# Search over strain along [111] under uniaxial stress for a target mean nearest-neighbour distance in BeS (zinc blende)

This section determines the strain along [111] under uniaxial stress at which BeS (zinc blende) has a mean nearest-neighbour distance of 2.095 Å, within 0.002 Å, using PBE in GPAW. Only the following settings are available for the runs: -3, -1.5, 0, +1.5 and +3 %.

The first run, at 0 %, gives 2.115 Å. Because stretching a crystal usually moves its atoms apart, a value that is too high calls for a move toward −3 %. The run there gives 2.076 Å.

A straight line through the last two runs reaches the target at about −1.5 %. The nearest available setting is −1.5 %, which gives 2.095 Å. With 2.095 Å at −1.5 %, the target of 2.095 Å is met after three runs.